We searched among 12 crystals that contain gallium for one with an elastic constant C44 of 41.79 GPa, within 2.00 GPa, calculating the elastic constant C44 with PET-OMat-S+D3(BJ) in UPET 0.3.1 for one candidate at a time. The table below lists the volume per atom of each candidate, as known from earlier calculations.

| candidate | structure | volume per atom (Å³) |
|---|---|---|
| Ga3In2P5 | R3m | 22.3 |
| Ga7InTe3Se5 | P3m1 | 27.0 |
| GaInN2 | P3m1 | 13.6 |
| GaIn3Te2S2 | P3m1 | 29.3 |
| Al2GaSbP2 | P3m1 | 22.9 |
| Al2GaP3 | P3m1 | 20.2 |
| Ga8Te2SeS5 | P3m1 | 23.8 |
| ZnAlGaSe4 | I-4 | 23.7 |
| Ga4In3Sb7 | R3m | 31.5 |
| GaSe | P6_3mc | 24.5 |
| GaAlP2 | R3m | 20.2 |
| ScAlGaN3 | P3m1 | 9.7 |

Earlier results for crystals that contain gallium show that those with a larger volume per atom mostly have a lower elastic constant C44, and this trend guided the choice among the candidates. We began with ZnAlGaSe4, for which the calculation yields 39.02 GPa. As the value lies below the target, the search continued with Al2GaSbP2, which has a smaller volume per atom of 22.9 Å³ and gives 27.74 GPa. Unexpectedly in light of the rule of thumb, Al2GaSbP2 brings the value further from the target, implying that more than the volume per atom is involved. We then continued the search. As the value lies below the target, the search continued with Al2GaP3, which has a smaller volume per atom of 20.2 Å³ and gives 42.88 GPa. Its value matches the target of 41.79 GPa within the tolerance, so this is the crystal that was sought.